The aim is the biaxial strain in the (001) plane that brings the strain normal to the plane of VNi2Pd3SiGe2 (Pm) to 1.5 % within 0.4 %. The calculations use PBEsol in VASP. Calculations are available only at -2.4, -1.2, +1.2 and +2.4 %.

Starting at +1.2 %, we obtain −1.8 %.

The value so far is too low. Since a crystal that is stretched in a plane usually gets thinner across it, the next run used −2.4 %, which gave 3.5 %.

Drawing a straight line through the last two results gives about −1.0 % for the target. At −1.2 %, the nearest setting available, the result is 1.7 %.

The result meets the target of 1.5 % within the tolerance, ending the search after three runs.

For reference, the table gives all runs in the sequence in which they were performed.

| strain (%) | normal strain (%) |
|---|---|
| 1.2 | −1.8 |
| −2.4 | 3.5 |
| −1.2 | 1.7 |